The question is which of 13 crystals that contain platinum has a density of states near the Fermi level of 0.994 states/eV per atom, within 0.050 states/eV per atom. The density of states near the Fermi level is calculated for one candidate at a time with LDA in SIESTA. The following table shows the mean nearest-neighbour distance of the candidates, as obtained in earlier calculations.

| candidate | structure | mean nearest-neighbour distance (Å) |
|---|---|---|
| Li3ZnPt3Sn | Pmm2 | 2.64 |
| NiPt2RuSi4 | Pm | 2.36 |
| TiPt | Pmma | 2.70 |
| Pd3PtSi3Ge | Pm | 2.43 |
| PtRu | R-3m | 2.70 |
| NbPt2Se6 | C2/m | 2.53 |
| PdPtIr2Si4 | Pm | 2.40 |
| CoPtB2 | I-4m2 | 1.98 |
| Ni2PtRuSi4 | Pm | 2.32 |
| Ag3Pt3Si2 | Pmmm | 2.66 |
| Mg2PtPb | P6_3/mmc | 2.70 |
| MnFePdPt | Pmm2 | 2.63 |
| TiPt | CsCl type | 2.70 |

Earlier results for crystals that contain platinum show that those with a larger mean nearest-neighbour distance mostly have a higher density of states near the Fermi level. This guides the choice of the next candidate.

1. First candidate: Ni2PtRuSi4, with a density of states near the Fermi level of 0.276 states/eV per atom.
2. The result is below the target. I turn to a crystal with a larger mean nearest-neighbour distance, Ag3Pt3Si2 (2.66 Å), which gives 0.523 states/eV per atom.
3. That is too low, so the next candidate should have a larger mean nearest-neighbour distance: TiPt (Pmma), with 2.70 Å. It gives 1.010 states/eV per atom.

This is the crystal that was looked for, so the search ends here.